At which thickness of a film with (001) faces does the minimum direct gap of Mg2ZnO3 (Immm) reach 0.39 eV, within 0.05 eV? To answer this, we ran PBE+D3(BJ) calculations in CP2K 2026.2. These calculations start from structures that were relaxed with PBE beforehand. Keep in mind that results exist only at 4.5, 9.1, 13.6 and 18.1 Å.

Starting at 13.6 Å, we get 1.45 eV. That is too high, and one run doesn't show which way to go, so a second run follows at 18.1 Å. It gives 1.50 eV. The last step went the wrong way, so the next run is on the other side, at 9.1 Å. It gives 1.35 eV. The direction was right, the distance not yet. The next run, at 4.5 Å, gives 0.41 eV. That is within the tolerance, so the search stops here.